Question: at what pressure does the mean nearest-neighbour distance of Sr2TiSnO6 (Fm-3m) reach 2.14 Å, within 0.01 Å? I answered this with rigid-ion Morse calculations in LAMMPS. The setting can only take the values 0, 5, 10 and 15 GPa.

First run, at 15 GPa: 2.08 Å.

Current result: too low. Pressure usually brings the atoms closer together, so the correction points one way, and 10 GPa is the next run. It gives 2.10 Å.

The last two runs, joined by a straight line, reach the target at roughly 0.0 GPa. At 0 GPa, the nearest possible setting, the result is 2.14 Å.

This meets the target within the tolerance. Total: three runs.